### Searching crystals that contain selenium for one with the wanted minimum direct gap

To find which of 12 crystals that contain selenium has a minimum direct gap within 0.05 eV of 1.15 eV, I calculated the candidates in turn with r2SCAN+D3(BJ)-ATM, using the unnamed code. The atomic positions and cells were taken from a prior PBE+D3(BJ) relaxation.

Here are the candidates with their mean atomic mass, which I had beforehand:

\begin{tabular}{lrr}
\hline
candidate & structure & mean atomic mass (u) \\
\hline
GaInSe2 & Pm & 85.6 \\
Ga8Se5S3 & P3m1 & 65.6 \\
Sn3Se2S4 & P-1 & 71.4 \\
In2SeS & Cm & 85.2 \\
GaTlSeS & P3m1 & 96.3 \\
NbSe2Br2 & C2/m & 82.1 \\
HfSnSe4 & P-3m1 & 102.2 \\
Mo4TeSe4S3 & Cm & 77.0 \\
BiSbTe2Se & C2/m & 133.0 \\
Sb2Se3 & Pnma & 96.1 \\
Al2GaIn9Te3Se9 & P31m & 93.8 \\
Bi3Sb3Te5Se4 & Cm & 129.7 \\
\hline
\end{tabular}

For crystals that contain selenium, previous results suggest that a higher mean atomic mass tends to mean a smaller minimum direct gap, and I picked candidates accordingly.

First up was BiSbTe2Se, at 0.15 eV. That was too low. I tried GaInSe2 next, with a mean atomic mass of 85.6 u, which is lower, and found 0.91 eV. A linear estimate from the two latest results gives a mean atomic mass near 70.6 u. I picked Sn3Se2S4, whose mean atomic mass of 71.4 u is closest, and found 1.38 eV. A straight line through the last two results puts the target at a mean atomic mass of about 78.3 u. Of the crystals left, Mo4TeSe4S3 comes nearest (77.0 u), and it gave 1.22 eV. The last two points, on a straight line, suggest a mean atomic mass of about 79.5 u. Among those left, NbSe2Br2 is nearest with 82.1 u. It came out at 0.95 eV. After five runs, I have to stop the search without a match. Going by the results so far and the rule I used to pick candidates, the crystal we want should have a mean atomic mass between 77.0 u and 82.1 u, but none of the candidates I haven't tried yet falls in that range. The closest I got was Mo4TeSe4S3's, at 1.22 eV.